### Finding the biaxial strain in the (11-20) plane that gives Zn2TeS (P3m1) the wanted volume per atom

Problem: at which biaxial strain in the (11-20) plane does the volume per atom of Zn2TeS (P3m1) reach 23.60 Å³, to within 0.03 Å³? We answer this with PBE+D3(BJ) calculations in GPAW. Keep in mind that calculations are available only at -2.25, -1.5, -0.75 and 0 %, so the answer has to be one of these settings.

A first run at -0.75 % gives 23.39 Å³.

So far the result is too low. Recall that stretching a crystal usually gives it more volume. Following that, we try 0 % next and obtain 23.60 Å³. This meets the target of 23.60 Å³ within the tolerance, so no further runs are needed.